I want to know at which strain along [001] under uniaxial stress the uniaxial stress of ThGa (Pnma) comes to −0.96 GPa, within 0.20 GPa. To find out, I run PBEsol calculations in the unnamed plane-wave code. For this question, I am limited to -1.5, -0.75, +0.75 and +1.5 %.

The first run, at −1.5 %, gives −1.87 GPa. My result is too low at this point. Since more stretching needs more tensile stress, the next setting should be −0.75 %. It gives −0.93 GPa. That is close enough to the target of −0.96 GPa, and I stop after two runs.